The question here concerns TaNb3B4 (Pm-3m): what strain along [110] under uniaxial stress brings its transverse strain to 0.45 %, give or take 0.04 %? Calculations with HSE06, carried out in the unnamed plane-wave code, provide the answer. In answering it, we can draw only on calculations at -1.6, -0.8, +0.8 and +1.6 %, the settings at which runs are possible.

The first run, at -0.8 %, gives 0.20 %.

The result up to this point is too low. It is known that a crystal that is stretched in one direction usually shrinks across it, so the setting has to be shifted accordingly, and with -1.6 % the calculation gives 0.42 %.

The result is close enough to the target value of 0.45 % to fall within the tolerance, and the search is complete after two runs.